### Finding the share of O replaced by S that gives Mg3ZnO4 (Cmmm) a set refractive index

We want the share of O replaced by S at which the refractive index of Mg3ZnO4 (Cmmm) reaches 1.89, within 0.03. PBEsol calculations in VASP answer this. Only a fixed set of settings is available: 0, 50, 75 and 100 %.

We start at 50 %. The result is 2.28. The result lies too high. A single run cannot show the trend. We test 100 % and get 2.52.

Wrong direction. We switch to 0 % on the other side and get 1.90. This meets the target. At 0 % the value is 1.90, close enough to 1.89. The search takes three runs.